To find a crystal with a shear modulus of 22.2 GPa, within 2.0 GPa, candidates from a set of 12 crystals of space group Imma are calculated one by one. The calculations use SevenNet-l3i5 in SevenNet 0.13.0.

Listed below is the mean nearest-neighbour distance for each candidate, known from calculations carried out earlier.

| candidate | mean nearest-neighbour distance (Å) |
|---|---|
| MgZnSnO4 | 2.0321 |
| Sn3PbSeS3 | 2.9480 |
| RbTeSeO6 | 2.0499 |
| MgZnNi | 2.5715 |
| GaBiO3 | 2.0945 |
| TiVC2 | 2.1120 |
| CaZrO3 | 2.1620 |
| TiMoN | 2.0794 |
| MgZnPd | 2.6884 |
| CdAl2O4 | 1.9025 |
| MgZnPt | 2.6818 |
| ScFeCo | 2.5394 |

Among crystals of space group Imma, earlier results suggest that the shear modulus mostly falls as the mean nearest-neighbour distance rises. The search uses this to choose the next candidate.

First, MgZnNi is calculated. Its shear modulus is 42.4 GPa. The last result is too high, so a crystal with a larger mean nearest-neighbour distance is next: MgZnPd, whose mean nearest-neighbour distance is 2.6884 Å. It gives 33.1 GPa. Drawing a straight line through the last two points gives a mean nearest-neighbour distance of roughly 2.8254 Å for the target, and the nearest remaining candidate, Sn3PbSeS3 (2.9480 Å), yields 22.4 GPa. Sn3PbSeS3 gives 22.4 GPa, which meets the target of 22.2 GPa. In all, three runs were made.